### Selection of a crystal of prescribed density from crystals that contain titanium

We search 10 crystals that contain titanium for one with a density of 8.5 g/cm³ within 0.2 g/cm³, calculating density with SevenNet-l3i5 in SevenNet 0.13.0 for one candidate at a time.

Known values of mean atomic mass for all candidates are as follows.

| candidate | structure | mean atomic mass (u) |
|---|---|---|
| RbTiCuN2 | P-4m2 | 45.0 |
| HfTiV2O8 | Immm | 38.0 |
| Zr2HfTiS2O6 | C2 | 47.4 |
| Zr2Hf2TiN5 | R-3m | 65.7 |
| Ti2TaNb2N5 | C2/m | 53.3 |
| HfTiCN | R3m | 63.1 |
| Ti3GaN2 | P6_3/mmc | 40.2 |
| TiNi3 | Cu3Au type | 56.0 |
| Hf2Ti2VN5 | Imm2 | 57.4 |
| HfTiNbN3 | I4mm | 60.2 |

Candidates are ordered using a trend found earlier for crystals that contain titanium, in which a higher mean atomic mass mostly goes with a higher density. The search starts with Ti3GaN2: 5.6 g/cm³. The value falls short of the target. Ti2TaNb2N5, whose mean atomic mass is higher at 53.3 u, is calculated next. It gives 8.5 g/cm³. The crystal therefore matches the target of 8.5 g/cm³ within tolerance, after two runs.